Runs with PBE in Quantum ESPRESSO were used to locate the pressure at which the volume per atom of WMoN2 (P-3m1) equals 10.15 Å³ to within 0.02 Å³. Runs are restricted to the following settings: 0, 4, 8 and 16 GPa.

I started at 4 GPa, which gives 10.03 Å³.

So far the value is too low. The next setting follows from the fact that pressure lowers the volume per atom, which points to 0 GPa. Its result is 10.14 Å³.

That result is within the tolerance of the target, which ends the search.